Using PBE in VASP, we look for the thickness of a film with (10-11) faces that brings the band gap of Rb2O (R-3m) to 0.306 eV, within 0.005 eV. We can run calculations at 7.3, 10.9, 14.6 and 18.2 Å and at no other settings.

The search begins with a run at 18.2 Å, giving 0.271 eV. The first run used the setting at one end of the range, and its value came out too low. That leaves only the settings on one side, so 14.6 Å is tried next. It gives 0.289 eV. The direction was right but the step too short. A run further on, at 10.9 Å, gives 0.306 eV. That is within the tolerance, and the search is complete.